# Selecting among crystals that contain lead by longitudinal speed of sound

The question here is which of 9 crystals that contain lead has a longitudinal speed of sound of 3.86 km/s, within 0.08 km/s, with the longitudinal speed of sound calculated for one candidate at a time at the SevenNet-l3i5 level in SevenNet.

The mean nearest-neighbour distance of each candidate is known from earlier calculations and is listed in the following table.

| candidate | structure | mean nearest-neighbour distance (Å) |
|---|---|---|
| Si11Pb | P3m1 | 2.406 |
| TiSnPb2O6 | P4mm | 2.073 |
| Cd4PbS5 | C2/m | 2.743 |
| SiSnPb2O8 | P2 | 1.933 |
| Ba2HfPbO6 | Fm-3m | 2.278 |
| GeSnPb2 | P3m1 | 2.808 |
| YTaPb2S6 | C2/m | 2.573 |
| ZrSnPb2O6 | P4/mmm | 2.245 |
| MgCdPb2As4 | I-4 | 2.693 |

For crystals that contain lead, earlier results show that the mean nearest-neighbour distance and the longitudinal speed of sound mostly move in opposite directions, with a larger mean nearest-neighbour distance usually coinciding with a lower longitudinal speed of sound, and the search made use of this.

Si11Pb is taken as the first candidate and yields 5.94 km/s. Because the last value is too high, GeSnPb2 is chosen next for its larger mean nearest-neighbour distance of 2.808 Å, yielding 2.63 km/s. A straight line through the last two results puts the target at a mean nearest-neighbour distance of about 2.659 Å. Of the remaining candidates, MgCdPb2As4 comes nearest with 2.693 Å, and it gives 3.38 km/s. Drawing a straight line through the two most recent results places the target at a mean nearest-neighbour distance of roughly 2.619 Å, which leads to YTaPb2S6 (2.573 Å) and a result of 3.90 km/s. This crystal is therefore the one that was sought, and the search ended there.